The question here is at which biaxial strain in the (100) plane the volume per atom of Fe3C (Pnma) comes to 9.224 Å³, to within 0.020 Å³. Calculations with PBEsol in Quantum ESPRESSO 7.5 are used to find it. We are restricted here to a fixed set of settings, namely -1.5, -0.75, 0, +0.75 and +1.5 %.

We start with 0 % and obtain 9.058 Å³. We know that stretching a crystal usually gives it more volume. With the current value too low, this points to +0.75 % as the next setting, and the run there gives 9.136 Å³.

A linear estimate from the last two runs points to about +1.60 %. The nearest setting we can use is +1.5 %, and it gives 9.225 Å³. With this, the target of 9.224 Å³ is met within the tolerance, and we stop.